### Identifying, among crystals of the NiAs type, a crystal with a given minimum optical phonon frequency

Which of 16 crystals of the NiAs type comes to a minimum optical phonon frequency of 90 cm⁻¹, within 5 cm⁻¹, was determined through successive PET-MAD-S 1.6 calculations in UPET, one candidate per run. The candidates and their mean nearest-neighbour distance, as known from earlier calculations, are set out below.

| candidate | mean nearest-neighbour distance (Å) |
|---|---|
| NbTe | 2.82 |
| RhSn | 2.68 |
| AlSn | 2.85 |
| ZrN | 2.29 |
| NbS | 2.53 |
| NiSb | 2.58 |
| PdTe | 2.82 |
| SnPb | 3.19 |
| CuBi | 2.71 |
| NbN | 2.21 |
| PdSe | 2.65 |
| PtGe | 2.59 |
| TiAs | 2.61 |
| NbSe | 2.65 |
| TaN | 2.21 |
| ThBi | 3.28 |

The choice was guided by earlier results for crystals of the NiAs type, in which a larger mean nearest-neighbour distance usually accompanied a lower minimum optical phonon frequency.

For SnPb, the first crystal calculated, the minimum optical phonon frequency is 40 cm⁻¹. As the value is below the target, AlSn is chosen next for its smaller mean nearest-neighbour distance of 2.85 Å, and it gives 90 cm⁻¹. This crystal is therefore the one that was sought, and the search ended there.